Target: a uniaxial stress of 1.0 GPa for ZnSnSeC (I2_12_12_1), within 0.1 GPa. To get there, the strain along [010] under uniaxial stress is changed and each run is calculated in UPET 0.3.1 with PET-OMAD-S. Runs can be done only at -1.5, -0.75, +0.75 and +1.5 %.

First run at +0.75 %: 0.5 GPa.

More stretching needs more tensile stress. With the value too low, that points to +1.5 % as the next setting. Result: 1.0 GPa. That meets the target: +1.5 %, with 1.0 GPa, after two runs.